We ask at which pressure the lattice parameter c of Si2N2O (Cmc2_1) reaches 4.804 Å, within 0.010 Å, and answer this with calculations using PBEsol in VASP. Only the settings 0, 5, 10 and 20 GPa enter the calculations, so the answer must come from among them.

Starting at 0 GPa, we find 4.868 Å. The value so far is too high. Since pressure usually shortens the lattice parameters, the search moves to 10 GPa, which gives 4.741 Å. From the last two runs, a linear estimate gives about 5.0 GPa. The nearest setting we can use is 5 GPa, which yields 4.804 Å. This is within the tolerance of the target value, so the search ends.